Problem: which of the 16 crystals that contain gallium has an elastic constant C12 of 161 GPa, to within 5 GPa? The elastic constant C12 is calculated with PBE in the unnamed code, one candidate at a time.

Earlier calculations give the formation energy of each candidate, listed below.

```
candidate           formation energy (eV/atom)
AlGa3O6 (R3)                           -2.0851
Y2ScGaN4 (I4/mmm)                      -1.1532
GaAuGeSe4 (I-4)                        -0.3194
Ga2SbAs (R3m)                          -0.2242
GaB5P6 (P31m)                          -0.3147
GaBSbAs (P3m1)                          0.2243
AlGa3P4 (P-4m2)                        -0.4813
GaAlAs2 (P-4m2)                        -0.4179
Y3GaN4 (P-43m)                         -1.0631
GaInSe3 (P6_3/mmc)                     -0.3764
GaIn2As2P (P3m1)                       -0.2503
YTaGa6 (I4mm)                          -0.2956
GaP (wurtzite)                         -0.4245
Ga7Sb3As4 (R3)                         -0.2495
Ga2In3P5 (I-4m2)                       -0.2949
Ga3InO6 (R3)                           -1.7050
```

Earlier results for crystals that contain gallium show that those with a higher formation energy mostly have a lower elastic constant C12. This guides the choice.

The first candidate is GaAlAs2. Its elastic constant C12 comes out at 22 GPa. Too low, so AlGa3O6 is tried next, with its lower formation energy of -2.0851 eV/atom. Result: 160 GPa. This is the crystal we were looking for, so the search ends here.